Target density for Cd4Se3S (Pm-3m): search over biaxial strain in the (001) plane

At which biaxial strain in the (001) plane does the density of Cd4Se3S (Pm-3m) come to 6.955 g/cm³, within 0.010 g/cm³? Calculations with PBEsol in VASP 6.6.1 are used to answer this. Calculations are available only at the following settings: -1, 0, +1 and +2 %.

Starting at +1 %, the calculation returns 6.774 g/cm³.

It is known that stretching a crystal usually lowers its density. As the value was too low, the search moved to -1 %, and the result was 6.949 g/cm³. This is within the tolerance, and the search was stopped after two runs.